Using PET-OMat-S in UPET, we look for the shear strain between [100] and [001] that brings the mean nearest-neighbour distance of Fe6PdPt (P4/mmm) to 2.587 Å, within 0.002 Å. The runs can only be made at the following settings: 0, +1.2, +2.4 and +3.6 %.

The search begins with a run at +2.4 %, which gives 2.604 Å. The value is above the target. With only one run, the direction is not yet known, so we try +1.2 % next, which gives 2.620 Å.

From the last two runs, a linear estimate gives about +3.7 %. The run at +3.6 %, the nearest setting available, yields 2.588 Å. This meets the tolerance, and the search finishes.